Which of 9 crystals that contain gold has a Fermi velocity of 2.4 ×10⁵ m/s, within 0.3 ×10⁵ m/s? To answer this, the Fermi velocity is calculated for one candidate at a time with rev-vdW-DF2 in Quantum ESPRESSO 7.5. Values of the mean nearest-neighbour distance for all candidates, obtained in earlier calculations, are collected in the table below.

| candidate | structure | mean nearest-neighbour distance (Å) |
|---|---|---|
| TlAuAsCl | P3m1 | 2.683 |
| Al2Au | antifluorite | 2.619 |
| GaAuIN | R3m | 2.511 |
| InAuO2 | P4mm | 2.207 |
| AuCl | I4/mmm | 2.655 |
| Cu2Au | CdI2 type | 2.564 |
| AuO2 | R-3m | 2.119 |
| InAuSi | I4mm | 2.828 |
| AuS2 | Fmmm | 2.355 |

For crystals that contain gold, previous results indicate that the mean nearest-neighbour distance and the Fermi velocity tend to rise together, a larger mean nearest-neighbour distance mostly accompanying a higher Fermi velocity. The next candidate is chosen with this in mind.

Beginning with Al2Au, the result is 10.9 ×10⁵ m/s.

Too high, so the search moves to a smaller mean nearest-neighbour distance. AuO2, at 2.119 Å, yields 2.2 ×10⁵ m/s.

This is the crystal sought, as its value is close enough to 2.4 ×10⁵ m/s.